Calculations with PBE in VASP are made for one candidate after another, to find which of 11 crystals that contain manganese has a Debye temperature of 331.2 K within 10.0 K.

For each candidate, previous calculations provide the mean nearest-neighbour distance, as shown below.

| candidate | mean nearest-neighbour distance (Å) |
|---|---|
| Ta2VMn (P2/m) | 2.63 |
| TiVMnCo (P4mm) | 2.51 |
| MnCu3 (Cu3Au type) | 2.62 |
| Mn6Ga2CN (P4/mmm) | 2.04 |
| NaMnF3 (cubic perovskite) | 2.27 |
| MnRh (CsCl type) | 2.63 |
| MnFe (CsCl type) | 2.43 |
| MnCo3 (Pmmm) | 2.47 |
| Nb2MnCoSb2 (R3m) | 2.55 |
| MnPtSb (half-Heusler) | 2.70 |
| MgMnSe2 (P-4m2) | 2.54 |

Among crystals that contain manganese, a larger mean nearest-neighbour distance has in earlier results mostly gone with a lower Debye temperature. The search makes use of this.

The calculation for MnFe, the first candidate, gives a Debye temperature of 509.5 K.

The value lies above the target. The next candidate has a larger mean nearest-neighbour distance: MnPtSb, at 2.70 Å, which gives 208.4 K.

A linear estimate places the target at a mean nearest-neighbour distance of about 2.59 Å. Among the remaining candidates, MnCu3 is nearest with 2.62 Å, and its result is 349.0 K.

This is too high, so a crystal with a larger mean nearest-neighbour distance is taken next: Ta2VMn, whose mean nearest-neighbour distance is 2.63 Å. It gives 325.4 K.

The crystal therefore meets the requirement, and the search stops after four runs.